Adjusting the biaxial strain in the (0001) plane to reach a target maximum zone-centre phonon frequency without LO shift in W2C (CdI2 type)

Our goal is a maximum zone-centre phonon frequency without LO shift of 481.50 cm⁻¹ for W2C (CdI2 type), within 1.00 cm⁻¹, and the setting we can change is the biaxial strain in the (0001) plane. We find it by running MACE-MPA-0 calculations in MACE. We cannot choose any setting we like here. The only ones we can run are -1.6, -0.8, 0, +0.8 and +1.6 %.

The search starts at +1.6 %, where the result is 472.73 cm⁻¹. With 0 %, the next run gives 483.50 cm⁻¹. We chose this setting because the first run, made at one end of the range, gave a value that was too low, which leaves only the settings on one side. The results at 0 % and +1.6 % lie on either side of the target. A setting between them, +0.8 %, is the natural next choice. It gives 478.35 cm⁻¹. The search ends without a matching setting. The target of 481.50 cm⁻¹ lies between the results for 0 % and +0.8 %, which are neighbouring settings, but neither result is within the tolerance. The closer of the two is 0 %, with 483.50 cm⁻¹. A straight line between the two results would reach the target at about +0.31 %.